Which biaxial strain in the (0001) plane brings the mean nearest-neighbour distance of ZrHfAl4C5 (R3m) to 2.0821 Å, give or take 0.0010 Å? The answer comes from r2SCAN calculations in VASP. The data set covers 0, +1, +2 and +3 % and no intermediate settings.

A first calculation at +3 % yields 2.1094 Å. It is known that stretching a crystal usually moves its atoms apart. With the current value too high, the next setting is +1 %, and it gives 2.0912 Å.

Following a straight line through the last two points, the target should be reached near 0.0 %. At 0 %, the closest available setting, the result is 2.0821 Å. Since this lies within the tolerance of the target, no further runs are needed.

In the order in which they were made, the runs described above are as follows.

\begin{tabular}{lr}
\hline
strain (\%) & mean nearest-neighbour distance (Å) \\
\hline
3 & 2.1094 \\
1 & 2.0912 \\
0 & 2.0821 \\
\hline
\end{tabular}